**On the strain along [001] under uniaxial stress at which Sr3HfTi2O9 (P4/mmm) attains a set uniaxial stress**

For Sr3HfTi2O9 (P4/mmm), the strain along [001] under uniaxial stress is varied until the uniaxial stress equals −8.78 GPa within 0.80 GPa. All runs use r2SCAN in VASP 6.6.1. Runs can be performed at the following settings only: -2.4, -1.2, +1.2 and +2.4 %.

At +1.2 %, the first result is 3.64 GPa.

So far the result is too high. It is known that more stretching needs more tensile stress. The next setting was therefore −1.2 %, which gave −4.11 GPa.

A straight line through the two latest results meets the target at about −2.6 %. The setting −2.4 % is taken as nearest and gives −8.75 GPa.

The target of −8.78 GPa is met within the tolerance. The search is complete after three runs.